**Searching among crystals that contain germanium for a crystal with a chosen band gap**

Which of 9 crystals that contain germanium has a band gap of 5.3 eV, to within 0.2 eV? The band gap is calculated for one candidate after another with HSE06 in the unnamed plane-wave code. Relaxation of the structures had been done with r2SCAN before this step. The mean atomic mass is already known for each candidate and is listed below.

| candidate | mean atomic mass (u) |
|---|---|
| SiGe3 (P3m1) | 61.49 |
| SrAlGaGe2O8 (P3) | 35.20 |
| W2Si3Ge (Amm2) | 87.43 |
| Cd2Ge2Sb3P (C2) | 95.79 |
| Si3Ge2 (R-3m) | 45.90 |
| BeGeAs2 (I-42d) | 57.87 |
| Hf2GeN4 (P-3m1) | 69.38 |
| Sc2Ge2O7 (C2/m) | 31.56 |
| ScNiGe (P-62m) | 58.76 |

For crystals that contain germanium, earlier results indicate that band gap mostly falls where mean atomic mass is higher. The search uses this to pick candidates.

Starting with Hf2GeN4, the calculation gives 1.2 eV. The value lies below the target. A candidate with a lower mean atomic mass is needed. Sc2Ge2O7, at 31.56 u, gives 6.3 eV. From the last two results, a straight line points to a mean atomic mass of about 38.98 u. Closest to that is SrAlGaGe2O8, with 35.20 u, which gives 5.3 eV. This crystal is the one that was looked for, and the search ends here.